For K2SeBr6 (Fm-3m), the uniaxial stress is to be brought to -0.51 GPa, within 0.05 GPa, by choice of strain along [111] under uniaxial stress. Each run is a calculation with r2SCAN in VASP. The calculations are restricted to the settings -2, -1, +1 and +2 %.

The search begins at +1 %, where the value is 0.23 GPa. With the value too high, the next setting is chosen on the side indicated by physics: more stretching needs more tensile stress. This gives -2 %, with the result -0.52 GPa. With -0.52 GPa at -2 %, the condition is fulfilled after two runs. By interpolation between the runs, -0.51 GPa lies at about -1.96 %.